Using VASP with G0W0@PBEsol, we calculate the band gap of 8 crystals of two elements one at a time, until one reaches 1.12 eV within 0.20 eV. Prior to these calculations, each structure was relaxed using r2SCAN.

The table below lists the mean atomic mass of each candidate, which is already known.

```
candidate           mean atomic mass (u)
Cs3Sb (Fm-3m)                      130.1
Si7Ge (Cm)                          33.7
MgS (rock salt)                     28.2
Al2O3 (R-3c)                        20.4
AlP (wurtzite)                      29.0
TaC (WC type)                       96.5
Mn3Fe (Cu3Au type)                  55.2
RuS2 (Pa-3)                         55.1
```

The choice is guided by earlier results for crystals of two elements: where the mean atomic mass is higher, the band gap is mostly smaller.

The first candidate is AlP, with a band gap of 2.76 eV.

Above target, so we choose a higher mean atomic mass. RuS2 (55.1 u) gives 0.71 eV.

Too low. Moving to a lower mean atomic mass, we try Si7Ge (33.7 u) and get 0.99 eV.

This crystal is the one sought, so the search ends after three runs.